For GaInSeS (P3m1), the volume per atom should come to 23.5 Å³, within 0.1 Å³, and the task is to find the pressure that does this. Calculations are made with PBE+D3(BJ) in GPAW. The calculations can be set up at 0, 1, 2, 3 and 4 GPa, and at no other settings.

The first run, at 0 GPa, gives 25.3 Å³. So far the result is too high. It is known that pressure lowers the volume per atom. That points to 1 GPa as the next setting, and it gives 24.6 Å³. From the last two runs, a linear estimate gives 2.6 GPa. The closest setting available is 3 GPa, and it gives 23.5 Å³. The target is reached at 3 GPa, where the value is 23.5 Å³. In total, three runs were made.